**Setting the uniaxial stress of Sr2ZrRuO6 (C2/m) by variation of strain along [100] under uniaxial stress**

Task: find the strain along [100] under uniaxial stress at which Sr2ZrRuO6 (C2/m) has a uniaxial stress of -2.4 GPa (tolerance 0.2 GPa). Calculations are run with MACE-MPA-0 in MACE 0.3.16. Calculations can be carried out at -1.5, -0.75, +0.75 and +1.5 % and at no other settings.

The search begins at +0.75 %, which gives 1.2 GPa.

Result so far: too high. It is known that more stretching needs more tensile stress. Accordingly, -0.75 % was run next and gave -1.2 GPa.

The linear estimate is about -1.50 %. Nearest setting: -1.5 %. Result: -2.4 GPa.

At -1.5 %, -2.4 GPa lies within the tolerance. The search ends after three runs.